The question addressed here is which biaxial strain in the (0001) plane gives Si3N4 (P31c) a mean nearest-neighbour distance of 1.7194 Å, to within 0.0009 Å. Runs are carried out with MACE-MPA-0 in MACE. Calculations can be run only at the following settings: -2.4, -1.6, -0.8 and 0 %.

The search begins at -1.6 %, where the value is 1.7260 Å.

It is known that stretching a crystal usually moves its atoms apart. With the present value too high, the search therefore moves to -2.4 %, which returns 1.7196 Å. The result is within tolerance, which concludes the search.